Search of crystals of space group I4_1/amd that contain oxygen for a wanted mean nearest-neighbour distance

The question is which of 13 crystals of space group I4_1/amd that contain oxygen has a mean nearest-neighbour distance of 1.698 Å, within 0.010 Å. The mean nearest-neighbour distance is calculated with PET-MAD-S 1.6+D3(BJ) in UPET, one candidate at a time. Below is the mean atomic mass of each candidate, which is known in advance.

```
candidate,mean atomic mass (u)
HfSiO4,45
YAsO4,38
SrCu2O2,49
BaCu2O2,59
TiO2,27
SiO2,20
GeO2,35
ZrSiO4,31
SnO2,50
HfO2,70
LaVO4,42
CaCu2O2,40
ZrO2,41
```

Among crystals of space group I4_1/amd that contain oxygen, a higher mean atomic mass mostly goes with a larger mean nearest-neighbour distance, at least in earlier results. That is a useful guide here.

First up is HfO2, which gives 2.058 Å. To bring the value down, ZrSiO4 is next, as its mean atomic mass is lower (31 u). The result is 1.706 Å. It falls within the tolerance, so the crystal has been found.